For Zn2TeS (P3m1), we are looking for the pressure that gives a density of 5.371 g/cm³ within 0.007 g/cm³. Each run is an LDA calculation in SIESTA. We can carry out the calculations at 0, 0.5, 1 and 2 GPa, and at no other settings.

We started at 1 GPa and got 5.405 g/cm³.
Our current value is too high, and pressure raises the density. That tells us which side to search, so the next setting was 0 GPa, giving 5.332 g/cm³.
From the last two points, a straight line hits the target at roughly 0.53 GPa. The closest setting on offer is 0.5 GPa, with a result of 5.370 g/cm³.
With that inside the tolerance, we can stop. The search used three runs altogether.